Fermi velocity of Zr (bcc) as a function of pressure

Runs with r2SCAN in VASP are used to find the pressure at which Zr (bcc) reaches a Fermi velocity of 4.093 ×10⁵ m/s. A deviation of up to 0.004 ×10⁵ m/s is accepted. The settings available for runs are 0, 0.5, 1 and 1.5 GPa, and no others.

The search begins with a run at 1 GPa, which gives 4.151 ×10⁵ m/s. The value is too high. With one point the direction is unclear. At 0.5 GPa, the second run gives 4.123 ×10⁵ m/s. A straight line through the last two runs reaches the target at about -0.04 GPa. The nearest available setting is 0 GPa. It gives 4.095 ×10⁵ m/s. This falls within the tolerance of the target value, 4.093 ×10⁵ m/s. The search ends after three runs.